**Setting the volume per atom of Fe2Pd3Pt3 (P4mm) by biaxial strain in the (001) plane**

The goal is the biaxial strain in the (001) plane at which Fe2Pd3Pt3 (P4mm) has a volume per atom of 14.84 Å³, to within 0.02 Å³. Each run uses PET-OMat-S in UPET 0.3.1. The choice of setting is limited to 0, +0.8, +1.6 and +2.4 %.

The first run, at 0 %, gives 14.78 Å³. So far the result is too low. We know that stretching a crystal usually gives it more volume. That points to +1.6 %, which gives 14.95 Å³. A straight line through the last two results points to +0.56 %. The nearest setting we can use is +0.8 %. It gives 14.87 Å³. No setting meets the target of 14.84 Å³. The neighbouring settings 0 % and +0.8 % bracket it, but neither result is within the tolerance. The closer one is +0.8 %, with 14.87 Å³. A straight line between the two results reaches 14.84 Å³ at about +0.53 %.